The transverse speed of sound of crystals that contain aluminium and the closest match to a target

A transverse speed of sound of 2.70 km/s, within 0.05 km/s, is the target for a search among 11 crystals that contain aluminium. The calculations use PBE in CP2K, one candidate after another.

The table gives the mean nearest-neighbour distance of the candidates, known from earlier calculations.

```
candidate    structure  mean nearest-neighbour distance (Å)
InAlSb2           P3m1                                2.759
Al3Ir             Pmm2                                2.666
AlAs          wurtzite                                2.481
Al2AsP            R-3m                                2.571
AlCuIr            Pmmm                                2.521
AlNi         CsCl type                                2.504
Al2In2Sb3As       Cmm2                                2.657
Al2GaSb2As        Imm2                                2.566
YAlIn2          P4/mmm                                3.192
GaAlSb2           P3m1                                2.698
Al4SbAs3          Pmm2                                2.513
```

Earlier results for crystals that contain aluminium show that those with a larger mean nearest-neighbour distance mostly have a lower transverse speed of sound. This guides the choice among the candidates.

The search starts with Al4SbAs3, which gives 3.16 km/s. Too high, so the search moves to a larger mean nearest-neighbour distance. The choice is GaAlSb2, with 2.698 Å, which gives 2.46 km/s. Drawing a straight line through the last two results gives a mean nearest-neighbour distance of about 2.635 Å. Al2In2Sb3As, with 2.657 Å, lies nearest and yields 2.30 km/s. The rule of thumb fails for Al2In2Sb3As, whose result moved away from the target. The mean nearest-neighbour distance does not settle the matter alone. To raise the result, a crystal with a smaller mean nearest-neighbour distance is taken: Al2GaSb2As (2.566 Å). Its result is 2.73 km/s. This is the crystal that was looked for, and the search stops here.